Control of minimum direct gap in BaClF (P4/nmm) by pressure

For BaClF (P4/nmm), the pressure is varied until the calculated minimum direct gap equals 6.77 eV within 0.01 eV. All runs use HSE06@PBE in GPAW 26.7.0. The geometries were taken from an earlier relaxation with PBEsol. Calculations are available only at the following settings: 0, 1.5, 3 and 6 GPa.

At 0 GPa, the initial run gives 6.82 eV. The opening run was placed at the end of the range and returned a value above the target. This leaves candidate settings on one side only. The run at 1.5 GPa follows and yields 6.77 eV. The result is close enough to the target, and the search stops after two runs.